Here we have 8 films with (11-20) faces. We want one whose surface energy is 0.824 J/m², give or take 0.040 J/m². The runs use PET-OMAD-S in UPET, one candidate at a time. The table shows the mean nearest-neighbour distance for each candidate. These values come from earlier calculations.

```
candidate	crystal structure	film	mean nearest-neighbour distance (Å)
CdTe(11-20)	wurtzite	6.9 Å	2.762
Sn3TeSe2(11-20)	P-3m1	8.7 Å	2.811
WC(11-20)	wurtzite	9.4 Å	2.007
CdSiCS(11-20)	P3m1	10.0 Å	2.039
NaBeAs(11-20)	P6_3/mmc	3.8 Å	2.305
Ga2SbP(11-20)	P3m1	8.3 Å	2.406
Cd2HgTeS2(11-20)	P3m1	6.4 Å	2.534
AlBN2(11-20)	R3m	7.2 Å	1.594
```

Among films with (11-20) faces, a larger mean nearest-neighbour distance mostly goes with a lower surface energy. Earlier results show this. It guides our choice.

1. The first candidate is WC(11-20). Its surface energy comes out as 2.146 J/m².
2. The value is above the target. Next comes Sn3TeSe2(11-20), whose mean nearest-neighbour distance is larger at 2.811 Å. The result is 0.294 J/m².
3. The straight line through the last two results reaches the target at a mean nearest-neighbour distance of about 2.581 Å, and Cd2HgTeS2(11-20) (2.534 Å) is closest among those left. It gives 0.277 J/m².
4. Against the rule of thumb, Cd2HgTeS2(11-20) takes us away from the target. The mean nearest-neighbour distance is not the only factor. The search continues. A crystal with a smaller mean nearest-neighbour distance was required, since the result was too low. For NaBeAs(11-20), with 2.305 Å, the calculation yielded 0.815 J/m².

With this crystal the search is complete.